## Choosing the biaxial strain in the (100) plane at which V12AlSn3 (Pmmm) attains a required density

For V12AlSn3 (Pmmm), which biaxial strain in the (100) plane gives a density of 6.87 g/cm³, within 0.01 g/cm³? We answer this with calculations in UPET 0.3.1, using PET-OMat-S. Calculations can be run only at the following settings: 0, +0.75, +1.5 and +2.25 %.

Starting at +2.25 %, we obtain 6.76 g/cm³. So far the result is too low. Given that stretching a crystal usually lowers its density, the setting on the side indicated is +0.75 %, and it yields 6.86 g/cm³. Since this is close enough to 6.87 g/cm³, the search ends at this point.